## A target degree of spin polarisation near the Fermi level among crystals of space group P4/mmm

Which of 9 crystals of space group P4/mmm has a degree of spin polarisation near the Fermi level of 27.50 %, within 2.00 %? The degree of spin polarisation near the Fermi level is calculated for one candidate at a time with WC in GPAW 26.7.0. From earlier calculations, the volume per atom of every candidate is already known:

```
candidate	volume per atom (Å³)
CaNiO2	11.16
NbCo2Ni	11.76
CoAg	13.80
FeNiAu2	14.31
FeNi	10.89
NbCo2Pt	12.97
FeAg	14.35
FeNiPt2	13.25
NiAg	13.56
```

The choice is guided by earlier results for crystals of space group P4/mmm. In these, the crystals with a larger volume per atom mostly also have a higher degree of spin polarisation near the Fermi level. First, CaNiO2 is calculated. The result is a degree of spin polarisation near the Fermi level of 50.24 %. To lower the result, we choose a smaller volume per atom. The candidate FeNi (10.89 Å³) gives 28.05 %. This matches the target of 27.50 % within the tolerance, so this crystal is the one we are looking for.